**Screening crystals that contain magnesium for a target minimum direct gap**

Of 9 crystals that contain magnesium, which reaches a minimum direct gap of 1.20 eV (tolerance 0.10 eV)? Each candidate is calculated in turn with PBE in GPAW. Mean nearest-neighbour distance of each candidate, from earlier calculations:

| candidate | structure | mean nearest-neighbour distance (Å) |
|---|---|---|
| Mg2ZnS3 | P-3m1 | 2.58 |
| MgZnO2 | P4/mmm | 2.14 |
| Mg2SeS | R-3m | 2.67 |
| Mg2ZrGeO6 | R3 | 1.98 |
| Mg3ZnHg2Te6 | P3m1 | 2.79 |
| MgZnF4 | P-42_1m | 2.03 |
| Mg2PbSe3 | P-3m1 | 2.83 |
| MgCd2Te3 | I-4m2 | 2.84 |
| Mg3CdO4 | Pm-3m | 2.22 |

Among crystals that contain magnesium, those with a larger mean nearest-neighbour distance have mostly had a smaller minimum direct gap in earlier results. The choice follows this trend.

First run on Mg3CdO4: 2.94 eV.

Since the value is above the target, Mg2SeS follows, with its larger mean nearest-neighbour distance of 2.67 Å. It gives 2.63 eV.

A larger mean nearest-neighbour distance should lower the result. Candidate MgCd2Te3 (2.84 Å) gives 1.13 eV.

The target was 1.20 eV, and this crystal meets it. Search stopped after three runs.